Which of 13 crystals of space group R3m has a mean nearest-neighbour distance of 2.6576 Å, to within 0.0300 Å? I answer it with PBEsol in VASP, one candidate after another. The table below lists the mean atomic mass of each candidate, which is already known.

| candidate | mean atomic mass (u) |
|---|---|
| SbP | 76.4 |
| CrCuSe2 | 68.4 |
| InB6Sb5P2 | 60.7 |
| Sc2CS | 33.5 |
| Ni2CuRu | 70.5 |
| GaIn3Sb4 | 112.7 |
| NbC | 52.5 |
| AlGa2BP4 | 37.6 |
| Co2NF | 37.7 |
| MgScGaO4 | 29.0 |
| MgSiSb2 | 74.0 |
| CaPCN | 24.3 |
| CaTiO3 | 27.2 |

Among crystals of space group R3m, a higher mean atomic mass mostly goes with a larger mean nearest-neighbour distance, according to earlier results. That guides which candidate I try.

First comes NbC. Its mean nearest-neighbour distance is 2.0668 Å. Too low, so I move to a higher mean atomic mass. GaIn3Sb4 has 112.7 u and comes out at 2.7562 Å. The value is too high. Next is SbP, with a lower mean atomic mass of 76.4 u, and it gives 2.6469 Å. It falls within the tolerance, so this crystal is the one, found after three runs.